### Dependence of the density of MgTl (CsCl type) on biaxial strain in the (001) plane

The aim is to find the biaxial strain in the (001) plane at which the density of MgTl (CsCl type) reaches 7.91 g/cm³, within 0.01 g/cm³. Calculations with PBEsol in VASP are used to answer this. Runs can be carried out at -0.75, 0, +0.75 and +1.5 %, and at no other settings.

For the first run, at 0 %, the value obtained is 8.03 g/cm³. As the result is too high and stretching a crystal usually lowers its density, the search moves to +0.75 %. That run gives 7.96 g/cm³. A linear estimate based on the last two results gives about +1.29 %. At +1.5 %, the nearest available setting, the value is 7.91 g/cm³. In total three runs were needed, as this result falls within the tolerance.